Matching a wanted density of states near the Fermi level within crystals that contain palladium

Using VASP with PW91, we calculate the density of states near the Fermi level of 10 crystals that contain palladium one by one until one comes to 1.041 states/eV per atom, within 0.030 states/eV per atom. The crystal structures had been relaxed with PBE before these calculations. The table below lists the mean atomic mass of each candidate, which is already known:

\begin{tabular}{lr}
\hline
candidate & mean atomic mass (u) \\
\hline
ZnPd3 (P6\_3/mmc) & 96.16 \\
Zr3CoPd2Ge3 (Amm2) & 84.81 \\
PdSi (Pnma) & 67.25 \\
HfCo2PdSi4 (Pm) & 64.39 \\
Ti3CoPd2Ge3 (Amm2) & 70.36 \\
PdPt3 (Cu3Au type) & 172.91 \\
NiPdSiGe (Pmn2\_1) & 66.46 \\
NiPdGe2 (P2\_1/m) & 77.59 \\
MnFePd6 (Fm-3m) & 93.66 \\
Pd2Si (I4/mmm) & 80.31 \\
\hline
\end{tabular}

Among crystals that contain palladium, a higher mean atomic mass has mostly gone with a higher density of states near the Fermi level in earlier results, and the search uses this as a guide. The calculation for Zr3CoPd2Ge3, the first candidate, yields a density of states near the Fermi level of 0.657 states/eV per atom. This is too low, so the next candidate has a higher mean atomic mass: MnFePd6, with 93.66 u. It gives 0.866 states/eV per atom. Linear estimate from the last two results: a mean atomic mass of about 101.07 u. The nearest remaining candidate, ZnPd3 at 96.16 u, gives 1.057 states/eV per atom. ZnPd3 meets the target with 1.057 states/eV per atom, after three runs.